For CsKIBr (P4mm), the biaxial strain in the (100) plane required for a minimum direct gap of 4.444 eV within 0.001 eV is located by successive LAK runs in VASP. Structural relaxation was performed with PBEsol before the property calculations. Calculations are available only at the following settings: -2, -1, 0, +1 and +2 %.

The search starts at 0 %, giving 4.432 eV. This is below the target. A second run at −2 % establishes the direction and gives 4.444 eV. With this result inside the tolerance, the search concludes after two runs.